# Which of the crystals that contain selenium has the density we need

To find a crystal with a density of 3.9 g/cm³ (within 0.1 g/cm³) among 8 crystals that contain selenium, I ran PBE calculations in the unnamed code, one candidate after another. For guidance, the table below gives the known mean atomic mass of each candidate.

| candidate | structure | mean atomic mass (u) |
|---|---|---|
| ZnCd2SeS2 | Cmc2_1 | 72.22 |
| InSe5 | P4/mmm | 84.95 |
| SnSe3 | I4/mmm | 88.91 |
| Ga2SeS2 | P4/mmm | 56.51 |
| ZnCd2Se2S | R3m | 80.03 |
| Mg5Se | P-3m1 | 33.42 |
| Bi4Se3 | Pm-3m | 153.26 |
| GaSe4 | P4/mcc | 77.12 |

Among crystals that contain selenium, a higher mean atomic mass usually goes with a higher density, at least in earlier results. That steered which candidates I picked.

First up was SnSe3, at 5.4 g/cm³.

That is too high, so the next candidate had a lower mean atomic mass: Ga2SeS2, at 56.51 u. It gave 3.4 g/cm³.

Going by a straight line through the last two results, the target should lie at a mean atomic mass near 64.61 u. I chose ZnCd2SeS2 (72.22 u), the closest of those not yet tried, and got 4.8 g/cm³.

No luck, I'm sorry to say. The search is done, and whilst the results and the guiding rule suggest a mean atomic mass somewhere from 56.51 u to 72.22 u, there isn't an untried candidate within those bounds. Of everything tested, Ga2SeS2 came nearest, at 3.4 g/cm³.